The candidates are 13 crystals of space group Cmmm. The goal is a maximum zone-centre phonon frequency without LO shift of 382.84 cm⁻¹, within 30.00 cm⁻¹. Each candidate is calculated separately with PET-MAD-S 1.6 in UPET 0.3.1. Each candidate has a volume per atom from earlier calculations. These values are collected in the following table.

\begin{tabular}{lr}
\hline
candidate & volume per atom (Å³) \\
\hline
CsScI4 & 50.0 \\
ReMoO6 & 14.6 \\
KTa2AgS6 & 21.2 \\
MoSeO6 & 13.2 \\
HfTiC2 & 12.4 \\
ZrNbMo2N4 & 10.8 \\
TaNb3W4 & 17.0 \\
InAsF4 & 18.5 \\
ZrTiN & 14.2 \\
ZrTiSi2 & 16.3 \\
Ti2NbMoN4 & 10.0 \\
WGeO4 & 10.2 \\
CaZn2Cu3 & 15.6 \\
\hline
\end{tabular}

In earlier results for crystals of space group Cmmm, the volume per atom and the maximum zone-centre phonon frequency without LO shift mostly move in opposite directions. Candidates with a larger volume per atom are therefore expected to have a lower maximum zone-centre phonon frequency without LO shift. This guides the choice. The first calculation is for ReMoO6. The maximum zone-centre phonon frequency without LO shift is 922.00 cm⁻¹. The result lies above the target. The search moves to a larger volume per atom. The next candidate is CsScI4, with 50.0 Å³. It yields 240.39 cm⁻¹. The value is too low. KTa2AgS6 is calculated next, because its volume per atom of 21.2 Å³ is smaller. The result is 465.31 cm⁻¹. The search is complete, and it did not find the wanted crystal. Its volume per atom should fall between 21.2 Å³ and 50.0 Å³, given the results and the rule used to choose candidates. No remaining candidate falls there. The closest result, 465.31 cm⁻¹, belongs to KTa2AgS6. This took three runs in all.